Which of 12 films that contain sodium has a density of states near the Fermi level of 0.312 states/eV per atom, within 0.030 states/eV per atom? Calculations in the unnamed plane-wave code with PBEsol answer this, one candidate after another.

We already have the mean nearest-neighbour distance of each candidate from earlier calculations. The values are as follows.

| candidate | crystal structure | film | mean nearest-neighbour distance (Å) |
|---|---|---|---|
| NaMnP(100) | P4/nmm | 11.1 Å | 2.47 |
| NaLi(110) | – | 10 Å, Na at the surface | 2.95 |
| Na3Sn(100) | I4/mmm | 9.6 Å | 3.19 |
| NaPb3(111) | Cu3Au type | 8.4 Å | 3.37 |
| Na2ZrSn(100) | – | 10 Å, Zr at the surface | 3.12 |
| Na2LaSn(100) | – | 10 Å, La at the surface | 3.20 |
| Na2MnN2(11-20) | P-3m1 | 8.9 Å | 2.00 |
| NaAuPb(110) | Fmmm | 9.8 Å | 2.88 |
| NaCr2Ag3O4(10-10) | – | 10 Å, Na at the surface | 2.03 |
| Th3Na(111) | Cu3Au type | 8.6 Å | 3.40 |
| RbNaSbCl6(111) | – | 12 Å, Na at the surface | 2.65 |
| NaMoO2(11-20) | R-3m | 8.5 Å | 2.10 |

For films that contain sodium, earlier results link mean nearest-neighbour distance and density of states near the Fermi level. When the mean nearest-neighbour distance is larger, the density of states near the Fermi level is mostly higher as well. This guides the search. First, Na3Sn(100) is calculated. Its density of states near the Fermi level is 0.592 states/eV per atom. The value is too high. We therefore choose a crystal with a smaller mean nearest-neighbour distance. That crystal is NaAuPb(110), with 2.88 Å. It gives 0.305 states/eV per atom. The result lies within the tolerance. So this is the crystal sought.